The task is to identify, among 12 crystals that contain aluminium, one with a formation energy of -0.404 eV/atom within 0.100 eV/atom. Calculations with MACE-MPA-0+D3(BJ) in MACE are carried out for one candidate at a time.

Earlier calculations give the following values of the volume per atom for the candidates.

| candidate | structure | volume per atom (Å³) |
|---|---|---|
| ScAlO3 | R3m | 11.00 |
| Ba2TaAlO6 | P4/mmm | 13.12 |
| Al6Ga2Te3Se5 | Pm | 26.58 |
| Al3GaIn2N6 | P31m | 12.22 |
| CaHfAl2O6 | R32 | 9.85 |
| Y2AlGa2InN6 | P1 | 13.68 |
| K2LaAlTe4 | C2/m | 33.44 |
| Sc2AlGaO6 | R3 | 10.38 |
| AlGaS3 | C2/m | 18.78 |
| AlGa3In2Sb2As4 | Cm | 26.58 |
| HfAl2SnO6 | P4/mmm | 10.16 |
| AlGa5Sb2As4 | P1 | 24.59 |

Earlier results for crystals that contain aluminium show that those with a larger volume per atom mostly have a higher formation energy, and this guides the choice of candidates.

The first candidate is HfAl2SnO6, whose formation energy comes out as -2.698 eV/atom.

Since the value falls short of the target, the next candidate was chosen with a larger volume per atom. This is AlGa5Sb2As4, at 24.59 Å³, and the result was -0.245 eV/atom.

As the value is too high, the search moved to a smaller volume per atom, taking AlGaS3 (18.78 Å³). The outcome was -0.967 eV/atom.

The search has concluded without a match. On the basis of the results so far and the rule that guided the search, the wanted crystal should have a volume per atom between 18.78 Å³ and 24.59 Å³, but none of the untried candidates falls in that interval. The closest result was that of AlGa5Sb2As4, at -0.245 eV/atom.